Which of 14 crystals of three elements has a volume per atom of 16.1 Å³, within 0.7 Å³? The volume per atom is calculated for one candidate at a time with PBEsol in VASP 6.6.1.

Known values of mean atomic mass for the candidates are listed in the following table.

| candidate | mean atomic mass (u) |
|---|---|
| Cd5Se4O (I4/mmm) | 89 |
| FeNiN (P4/mmm) | 43 |
| VMoN2 (Pmma) | 44 |
| Zn4OsN4 (P-43m) | 56 |
| BiSbO3 (R-3) | 76 |
| SiGeO4 (I4_1/amd) | 27 |
| Ga2GeTe4 (R-3m) | 103 |
| Fe3Ag3Sb2 (P4mm) | 92 |
| VRh2Sn (Heusler) | 94 |
| CaPbO3 (R-3) | 59 |
| Cu2SiO4 (spinel) | 31 |
| FeCo2Ni (Pmm2) | 58 |
| BiPO4 (I4_1/amd) | 51 |
| Mg2HgTe3 (I-4m2) | 105 |

For crystals of three elements, previous results indicate that the volume per atom is mostly larger where the mean atomic mass is higher. The choice of candidates is guided accordingly.

VMoN2 is calculated first. Its volume per atom is 9.1 Å³.

Being too low, the last result points to a higher mean atomic mass. BiSbO3, with 76 u, is calculated next and gives 15.5 Å³.

This is the crystal that was sought, and the search ends here.